**Share of Se replaced by Te needed to reach a target density for ZnCdSe2 (R3m)**

For ZnCdSe2 (R3m), runs with Stillinger-Weber in LAMMPS search for the share of Se replaced by Te that brings the density to 5.680 g/cm³, within 0.010 g/cm³. Runs are possible only at 0, 25, 50, 75 and 100 %.

First run: 75 %, giving 5.740 g/cm³. One point cannot show which way lowers the value, so a second run is made at 25 %: 5.639 g/cm³. By a linear estimate, the target lies at about 45 %. Running at the nearest setting, 50 %, yields 5.684 g/cm³. The target of 5.680 g/cm³ is met within the tolerance, and the search is complete after three runs.